Matching a set work function within a group of films that contain tin

We look among 8 films that contain tin for a work function of 4.68 eV within 0.03 eV, calculating one candidate after another with PBEsol in GPAW 26.7.0. Known mean nearest-neighbour distances of the candidates, from earlier calculations:

| candidate | crystal structure | film | mean nearest-neighbour distance (Å) |
|---|---|---|---|
| Si3Ge3SnC(010) | Cm | 9.6 Å | 2.166 |
| Ca2GeSn(010) | – | 9 Å, Ca at the surface | 2.874 |
| Zn2Al2Sn(010) | – | 14 Å, Sn at the surface | 2.746 |
| SnBi(11-20) | – | 9 Å, Sn at the surface | 3.046 |
| Cu2AgSn(100) | Pmn2_1 | 6.7 Å | 2.679 |
| NiAuPdSn(11-20) | P3m1 | 4.0 Å | 2.511 |
| In2Sn(010) | C2/m | 5.0 Å | 3.140 |
| AgSn2(110) | I4/mmm | 6.8 Å | 2.894 |

In earlier results for films that contain tin, mean nearest-neighbour distances and work functions mostly move in opposite directions, a larger mean nearest-neighbour distance going with a smaller work function. This guides the choice.

The first candidate is In2Sn(010), with a work function of 4.18 eV.

Too low. Next is Zn2Al2Sn(010), whose mean nearest-neighbour distance is smaller (2.746 Å). Result: 4.03 eV.

Zn2Al2Sn(010) moves away from the target, so mean nearest-neighbour distance is not the only factor. Continuing. As the last result was too low, the search moved to a smaller mean nearest-neighbour distance and took NiAuPdSn(11-20) (2.511 Å), giving 4.69 eV.

This is the crystal sought. The search took three runs.